Which of 10 crystals that contain tin has a volume per atom of 20.753 Å³, within 0.700 Å³? The volume per atom is calculated for one candidate at a time with WC in SIESTA. The following table lists the known mean atomic mass of every candidate.

```json
[
  {"candidate": "La8SnPb5 (I-4)", "mean atomic mass (u)": 161.9},
  {"candidate": "Mg2Sn (antifluorite)", "mean atomic mass (u)": 55.8},
  {"candidate": "SnS (Pnma)", "mean atomic mass (u)": 75.4},
  {"candidate": "MgSnAs2 (I-42d)", "mean atomic mass (u)": 73.2},
  {"candidate": "Ni3Ag3Sn2 (P-4m2)", "mean atomic mass (u)": 92.1},
  {"candidate": "Ni3Cu3Sn2 (Pm)", "mean atomic mass (u)": 75.5},
  {"candidate": "LaZn2SnAs (P4/nmm)", "mean atomic mass (u)": 92.7},
  {"candidate": "SnTe (rock salt)", "mean atomic mass (u)": 123.2},
  {"candidate": "SnPb5Se6 (C2/m)", "mean atomic mass (u)": 135.7},
  {"candidate": "Ti2NbSnO8 (Imm2)", "mean atomic mass (u)": 36.3}
]
```

For crystals that contain tin, earlier results point to a trend: a higher mean atomic mass mostly comes with a larger volume per atom. The choice of candidates follows it.

1. Starting with SnTe, the calculation gives 31.763 Å³.
2. The next candidate, Mg2Sn, has a lower mean atomic mass (55.8 u), as the last result was too high. It gives 25.809 Å³.
3. Since the result is too high, the next candidate has a lower mean atomic mass. Ti2NbSnO8, with 36.3 u, gives 11.356 Å³.

In total, three runs were made. The results of those runs and the rule used to choose candidates suggest that the wanted crystal should have a mean atomic mass from 36.3 u to 55.8 u. No candidate left untried lies in that range. The closest result was 25.809 Å³, for Mg2Sn.